Which of these 11 crystals of space group P3m1 that contain ruthenium has a density of states near the Fermi level of 0.512 states/eV per atom, within 0.030 states/eV per atom? I calculated the density of states near the Fermi level with LDA in FLEUR MaX-R8.1, one candidate at a time. The crystal structures were relaxed with PBEsol before these calculations. For each candidate the mean atomic mass is already known and given here.

```
candidate  mean atomic mass (u)
RuRe                     143.64
ZrTiRuN3                  47.03
CuAg2Ru                   95.09
AgIrRuMo                 124.28
TiAgIrRu                 112.26
RuWN2                     78.23
TiRu2MoN4                 50.25
NiCuRu                    74.44
Al6CoRu3                  52.40
CuAgIrRu                 116.18
TiRuMo2N4                 49.61
```

Among crystals of space group P3m1 that contain ruthenium, a higher mean atomic mass has mostly gone with a higher density of states near the Fermi level in earlier results, so I let that guide which candidate to try. For CuAg2Ru, the first one I calculated, the density of states near the Fermi level is 0.812 states/eV per atom. Too high. I moved to Al6CoRu3, whose mean atomic mass is lower at 52.40 u, and got 0.501 states/eV per atom. This crystal is the match, and the search is finished after two runs.